Finding a target cohesive energy in crystals of three elements

This search covers 11 crystals of three elements. The target is a cohesive energy of 5.018 eV/atom, within 0.070 eV/atom, and each candidate gets its own RPA@HF run in VASP 6.6.1. The relaxed structures come from HSE06. Each candidate's mean atomic mass is given here:

```
candidate  structure  mean atomic mass (u)
AlCuO2          R-3m                  30.6
GaAgO2          R-3m                  52.4
B2AsP             Cm                  31.9
ZnSiP2         P-4m2                  38.9
MgCdS2         P-4m2                  50.2
Si6GeC5         P31m                  25.1
GaCuS2          R-3m                  49.3
MgZnS2          P3m1                  38.5
CaCu2S2        P-3m1                  46.3
Ga2SbP         P-4m2                  73.0
BePbN2         I-42d                  61.1
```

We use a trend from earlier results for crystals of three elements: where the mean atomic mass is higher, the cohesive energy is mostly lower. For MgZnS2, the first candidate, the cohesive energy is 3.349 eV/atom. The value is below the target. We move to a lower mean atomic mass and try Si6GeC5 (25.1 u), which gives 5.501 eV/atom. Fitting a straight line to the last two results points to about 28.1 u in mean atomic mass. Among those left, AlCuO2 is nearest with 30.6 u. Its result is 5.045 eV/atom. That is the crystal we were after. The search ends.